We want the density of MgZnSn2O6 (R3) to come to 6.19 g/cm³, within 0.03 g/cm³, and ask which share of Sn replaced by Ge achieves this. The answer comes from rigid-ion Morse calculations in LAMMPS 22 Jul 2025. The choice is restricted to 0, 25, 50, 75 and 100 %, since these are the only settings at which a run can be made.

Starting at 75 %, we find 5.76 g/cm³. Too low, then. One point says nothing about direction, so we add a run at 100 % and obtain 5.59 g/cm³. That step moved us away from the target. We therefore try 25 %, on the other side, and obtain 6.07 g/cm³. By a straight-line estimate from the two latest runs, we need about 6 %. The closest setting is 0 %, which gives 6.20 g/cm³. The search is finished, since this value is close enough to 6.19 g/cm³. It took four runs.